To find which of 11 crystals of two elements came to a density of 5.318 g/cm³, within 0.080 g/cm³, candidates were calculated singly in SIESTA 5.4.2 with PBE+D3.

Below, the already known mean atomic mass is listed for every candidate.

| candidate | structure | mean atomic mass (u) |
|---|---|---|
| CdI2 | P6_3mc | 122.1 |
| InSe | P6_3/mmc | 96.9 |
| InAs | zinc blende | 94.9 |
| Ga2S3 | Cc | 47.1 |
| CdP2 | I4_122 | 58.1 |
| AsF5 | I4/m | 28.3 |
| InTe | P6_3/mmc | 121.2 |
| SiO2 | fluorite | 20.0 |
| CdSe | wurtzite | 95.7 |
| MgBr2 | CdI2 type | 61.4 |
| CdO | zinc blende | 64.2 |

In earlier results for crystals of two elements, those with a higher mean atomic mass tended to have a higher density. Candidates were chosen with this in mind. The first candidate was Ga2S3, whose density came out as 3.597 g/cm³. Too low. The search moved to a higher mean atomic mass and chose InTe, at 121.2 u, which gave 5.410 g/cm³. The value lay above the target, so InSe, with a lower mean atomic mass (96.9 u), followed. It gave 5.295 g/cm³. This was the crystal sought, and the search ended after three runs.